The aim is to find the biaxial strain in the (111) plane at which SiC (zinc blende) has a maximum zone-centre phonon frequency without LO shift of 813.93 cm⁻¹, within 0.70 cm⁻¹. The maximum zone-centre phonon frequency without LO shift is calculated with CAM-B3LYP in VASP. The settings at which a run can be performed are -0.5, 0, +0.5 and +1 %, and no intermediate values are available.

Run 1 is made at 0 %. Result: 818.55 cm⁻¹.

Since the value is too high and its dependence on the setting is not yet known, a second run is made at +0.5 %. It gives 816.38 cm⁻¹.

A straight line through the last two runs reaches the target at about +1.06 %. The nearest available setting is +1 %, which gives 814.30 cm⁻¹.

This is within the tolerance of the target, and the search stops after three runs.